Finding the strain along [001] under uniaxial stress that gives Cs2MnS2 (Ibam) the wanted volume per atom

Using PET-OMat-S+D3(BJ) in UPET, we look for the strain along [001] under uniaxial stress at which the volume per atom of Cs2MnS2 (Ibam) equals 32.5 Å³ to within 0.1 Å³. Keep in mind that calculations are available only at -2, -1, 0, +1 and +2 %, so the answer has to be one of these settings.

At -2 %, the first calculation yields 32.0 Å³.

So far the result is too low. Recall that stretching a crystal usually gives it more volume. Following that, we try -1 % next and obtain 32.1 Å³.

The linear estimate through the last two runs is about +3.0 %. At +2 %, the nearest setting available, the result is 32.7 Å³.

A linear estimate from the last two points puts the target near +1.0 %. We take the closest setting, +1 %, and obtain 32.5 Å³.

The target is met within the tolerance, and the search is complete.